### Which pressure gives Ga5Sb2As2P (R3m) the wanted change in volume per atom

I looked for the pressure that gives Ga5Sb2As2P (R3m) a change in volume per atom of -8.343 %, allowing 0.300 % either way. The calculations use PBE in Quantum ESPRESSO. The available runs cover 1.5, 3, 4.5 and 6 GPa and nothing in between.

Starting at 3 GPa, I obtain -4.747 %. The result lies above the target. I do not yet know which way to go, so I try 4.5 GPa, which gives -6.702 %.

By a linear estimate from the last two runs, the target lies near 5.8 GPa. I run the closest available setting, 6 GPa, and get -8.485 %. This lies close enough to the target of -8.343 %, and I stopped after three runs.